The question is at which biaxial strain in the (001) plane the volume per atom of CaSiO3 (cubic perovskite) reaches 9.14 Å³, within 0.01 Å³. I answered it with WC calculations in SIESTA. The settings available are -2.25, -1.5, -0.75 and 0 %. No other values can be run.

The first run, at 0 %, gives 9.22 Å³. The value so far is too high. Since stretching a crystal usually gives it more volume, the next setting to try is -0.75 %, and that gives 9.14 Å³. The result is within the tolerance around the target, which ends the search after two runs.